Among 9 crystals of space group P4/mmm that contain ruthenium, we look for one whose Debye temperature comes to 429.64 K, allowing 8.00 K. The Debye temperature is obtained with r2SCAN in the unnamed plane-wave code, candidate by candidate. Earlier calculations give the volume per atom of each candidate, as listed in the following table.

| candidate | volume per atom (Å³) |
|---|---|
| Ga2Ru | 16.7 |
| Ta3GaRu2 | 16.1 |
| Al6Co3PtRu2 | 12.5 |
| TaRhRu2 | 14.5 |
| Al6Cu3PtRu2 | 13.3 |
| Al6Ni3PtRu2 | 12.8 |
| Ti2TaRu3 | 14.8 |
| Ta2RuW | 16.3 |
| Al2RhRu | 13.2 |

Among crystals of space group P4/mmm that contain ruthenium, a larger volume per atom has mostly gone together with a lower Debye temperature in earlier results, and the search makes use of this. The search starts with Al6Ni3PtRu2. Its Debye temperature is 497.10 K. The result lies above the target. The next candidate therefore has a larger volume per atom, namely TaRhRu2 at 14.5 Å³, and gives 441.78 K. The linear estimate from the last two results is a volume per atom of about 14.9 Å³. Closest to this among those left is Ti2TaRu3 at 14.8 Å³, giving 430.22 K. With this result inside the tolerance, the search among the crystals stops here.